## Finding a suitable minimum direct gap among crystals of space group C2/m

The aim is to find, among 12 crystals of space group C2/m, a crystal whose minimum direct gap is 3.708 eV to within 0.200 eV. Candidates were calculated one after another using LDA in SIESTA 5.4.2.

The following table lists the formation energy of each candidate, taken from earlier calculations.

```
candidate   formation energy (eV/atom)
GaTe                            -0.312
Si3GeO8                         -2.837
Li2As3                          -0.259
AlGa2Ag3O6                      -1.856
Mo2Se3S                         -0.812
Sr2HfSnO6                       -3.355
Li2P3                           -0.337
SiO2                            -3.002
Hf2In2O7                        -2.825
Sr2ZrSnO6                       -3.241
HfO2                            -3.925
ZrRuN2                          -1.360
```

Within crystals of space group C2/m, the formation energy and the minimum direct gap have mostly moved in opposite directions in earlier results, those with a higher formation energy having a smaller minimum direct gap. The next candidate is chosen accordingly.

1. The first candidate is SiO2, whose minimum direct gap comes out as 6.040 eV.
2. The value lies above the target. ZrRuN2, whose formation energy is higher at -1.360 eV/atom, is therefore calculated next and gives 0.455 eV.
3. As the result falls short of the target, the search moves to a lower formation energy. The next candidate, Si3GeO8 (-2.837 eV/atom), yields 3.792 eV.

Since the value is within the tolerance, this crystal is identified as the one sought, and no further candidates need to be examined.